Searching films with (10-10) faces for a target ionisation energy

Target: an ionisation energy of 4.43 eV, within 0.08 eV. The candidates are 12 films with (10-10) faces. Their ionisation energy is calculated one by one with PBE in GPAW.

For each candidate, the band gap is known from previous calculations. The table collects these values.

| candidate | crystal structure | film | band gap (eV) |
|---|---|---|---|
| BP(10-10) | wurtzite | 13.9 Å | 0.5 |
| TiSiC2(10-10) | P6_3mc | 11.1 Å | 0.2 |
| RbMnBr3(10-10) | P6_3/mmc | 6.6 Å | 1.3 |
| SiGe3(10-10) | P6_3mc | 13.9 Å, H-capped | 0.6 |
| MgZnSe2(10-10) | P6_3mc | 3.6 Å | 2.5 |
| CsInI2(10-10) | P-3m1 | 13.4 Å | 2.5 |
| LiMgP(10-10) | P-62m | 5.7 Å | 0.4 |
| ZnSe(10-10) | wurtzite | 10.5 Å | 1.7 |
| InAs(10-10) | wurtzite | 11.3 Å | 0.5 |
| ZnS(10-10) | P6_3mc | 10.0 Å | 1.9 |
| Zn4CdO5(10-10) | – | 14 Å, Cd at the surface | 0.4 |
| HgSe(10-10) | P3_221 | 8.7 Å | 1.1 |

Earlier results for films with (10-10) faces show a trend. Those with a larger band gap mostly have a higher ionisation energy. This guides the choice. The rule applies only to films with (10-10) faces. A first calculation for LiMgP(10-10) gives 3.93 eV. Too low. The next pick is HgSe(10-10), whose band gap is larger, at 1.1 eV. The result is 5.56 eV. A linear estimate from the last two results points to a band gap near 0.6 eV. The closest candidate left is SiGe3(10-10), with 0.6 eV. Its result is 4.38 eV. That is the crystal looked for. No further candidates are needed.